### Matching a wanted minimum direct gap within a set of crystals of space group R3c

Among 11 crystals of space group R3c, one was sought whose minimum direct gap came to 0.931 eV, to within 0.100 eV. The candidates were calculated one by one with PBEsol, using SIESTA.

The volume per atom of each candidate was known from earlier calculations and is listed in the following table.

| candidate | volume per atom (Å³) |
|---|---|
| YScO3 | 12.6 |
| LiTaSe3 | 21.5 |
| ZnGeO3 | 9.8 |
| NaNbSe3 | 24.4 |
| BiFeO3 | 12.1 |
| ScGaO3 | 10.7 |
| LiSbS3 | 20.2 |
| NaSbS3 | 23.2 |
| ScBiO3 | 13.5 |
| NaNbS3 | 21.1 |
| CrBiO3 | 11.6 |

The selection was guided by earlier results for crystals of space group R3c, in which the minimum direct gap was mostly smaller where the volume per atom was larger.

The first crystal calculated was CrBiO3. Its minimum direct gap came out at 1.054 eV.

The value lay above the target. The next candidate therefore had a larger volume per atom: BiFeO3, with 12.1 Å³, which gave 0.879 eV.

It was thus the crystal that had been looked for, with a result matching the target of 0.931 eV.